### Adjusting strain along [0001] under uniaxial stress to reach a target volume per atom in InP (wurtzite)

To find the strain along [0001] under uniaxial stress that gives InP (wurtzite) a volume per atom of 27.249 Å³ (within 0.030 Å³), we ran a series of GFN1-xTB calculations in tblite. Only the settings 0, +1.5, +3 and +4.5 % can be used here, so any value in between has to be judged from these runs.

The first run, at 0 %, gives 26.709 Å³. The current value is too low, and stretching a crystal usually gives it more volume. This points to +1.5 % as the next setting. The run gives 26.883 Å³. Fitting a straight line to the last two runs gives about +4.7 %. The nearest available setting, +4.5 %, yields 27.267 Å³. This falls inside the tolerance, so no further runs are needed. In total the search took three runs.